## CdSe (zinc blende) and thickness of a film with (110) faces: a step-by-step search for a wanted electron affinity

The task is to find the thickness of a film with (110) faces at which CdSe (zinc blende) has an electron affinity of 4.3 eV, give or take 0.1 eV. We use LDA in PySCF 2.15.1 and try one setting after another. The structures used here were not relaxed with the same method but had been relaxed beforehand with PBEsol. Only 4.3, 6.5, 8.6 and 10.8 Å are available as settings for the runs, and any answer must be chosen from among them.

To get started, we calculate at 8.6 Å and obtain 4.5 eV.

So far the result is too high. With only one point we do not know which way the setting should move, so a second run at 10.8 Å follows, giving 4.6 eV.

Moving that way took us further from the target, so we try 4.3 Å on the other side instead and get 4.0 eV.

Since the results at 4.3 Å and 8.6 Å fall on either side of the target, we try 6.5 Å, a setting between the two, and get 4.3 eV.

This is close enough to 4.3 eV to count as a match, so no further runs are needed. In total we made four runs.